The task is to find the biaxial strain in the (110) plane at which the maximum zone-centre phonon frequency without LO shift of Ba2ZrTiO6 (Fm-3m) reaches 794.21 cm⁻¹, to within 3.00 cm⁻¹. Calculations with PBEsol in VASP 6.6.1 are used to answer it. Only the settings -1.6, -0.8, 0, +0.8 and +1.6 % are available for calculation.

A first calculation at 0 % yields 779.82 cm⁻¹. Too low, and the direction is not yet known, so a second point was taken at +0.8 %, giving 767.72 cm⁻¹.

A straight line through the last two runs suggests -0.95 %. The nearest setting that can be used is -0.8 %, giving 792.35 cm⁻¹. The result is within tolerance of the target of 794.21 cm⁻¹, and the search closes here.